# A target shear modulus among crystals that contain boron

The task is to pick from 15 crystals that contain boron the one whose shear modulus is 30.8 GPa, to within 3.0 GPa. Each candidate in turn is calculated with SevenNet-l3i5, using SevenNet. Each candidate's volume per atom, taken from earlier calculations:

```
candidate	volume per atom (Å³)
LuGaB4 (Cmmm)	10.137
GaInBAs3 (P3m1)	21.967
LaSiB12 (P4/mmm)	10.287
La4B2N2O3 (Cm)	14.566
MnW3B8 (Pm)	9.022
W5SiB2 (I4/mcm)	12.906
La4B2O5 (C2/m)	14.529
Mn2FeCoB4 (Pm)	8.067
GaBSbAs (R3m)	20.756
LaB6 (Pm-3m)	10.251
CsB3C5 (Amm2)	15.544
B4BiP3 (Amm2)	13.665
ZrIr3B2 (P6/mmm)	13.208
CoNiB2 (P2_1/m)	7.948
Y2ScBN4 (I4/mmm)	12.531
```

Earlier results for crystals that contain boron link the two properties: a larger volume per atom usually means a lower shear modulus. We use this to choose.

Starting with ZrIr3B2, we obtain 76.9 GPa. The value is too high. Next comes GaBSbAs, whose volume per atom is larger, at 20.756 Å³. It gives 28.9 GPa. So this crystal is the one. The search took two runs.